Using SIESTA 5.4.2 and LDA, a series of runs was performed on Co4Ni2Ru (Cm) to locate the biaxial strain in the (010) plane at which its net spin moment per atom equals 0.974 μB within 0.007 μB. All calculations start from structures relaxed with PBEsol. The available settings are limited to -1.6, -0.8, 0, +0.8 and +1.6 %.

A first calculation at −1.6 % gives a value of 0.840 μB. The value from the first run, taken at an end of the range, was too low. Since the search cannot go further in that direction, it proceeds to 0 %, where the value is 0.910 μB. According to a straight line through the last two values, the target should be met at roughly +1.46 %. The run at +1.6 %, the nearest setting available, gives 0.979 μB. This agrees with the target of 0.974 μB within the tolerance, and the search ends after three runs.